At which biaxial strain in the (100) plane does the volume per atom of NbFeSe4 (Cm) come to 19.854 Å³, within 0.030 Å³? Calculations with PBE+D3(BJ), run in the unnamed code, are used to answer this. No settings other than -1, -0.5, 0, +0.5 and +1 % are available for runs.

A first run at 0 % gives 19.617 Å³.

So far the result is too low. It is known that stretching a crystal usually gives it more volume. The next setting was therefore +0.5 %, which gave 19.741 Å³.

A straight line through the last two runs reaches the target at about +0.96 %. The nearest available setting, +1 %, gives 19.865 Å³.

The target is reached within the tolerance, and the search is stopped.